The aim here is to find the share of Zn replaced by Cd at which ZnS (zinc blende) has a linear thermal expansion coefficient at 300 K of 5.4 ×10⁻⁶/K, within 0.2 ×10⁻⁶/K, using PBEsol calculations in VASP. No intermediate settings are available, as runs are limited to 0, 25, 50, 75 and 100 %.

The first run, at 25 %, gives 6.0 ×10⁻⁶/K.

This is too high, and one run does not show which way to go, so a second run is made at 0 %. It gives 6.7 ×10⁻⁶/K.

A linear estimate from the last two results puts the target at roughly 46 %, so the next run is at 50 %. It gives 5.3 ×10⁻⁶/K.

With this value inside the tolerance, the workflow finishes.

All runs from this workflow are summarised in the following table, in order of execution.

| share replaced (%) | linear thermal expansion at 300 K (×10⁻⁶/K) |
|---|---|
| 25 | 6.0 |
| 0 | 6.7 |
| 50 | 5.3 |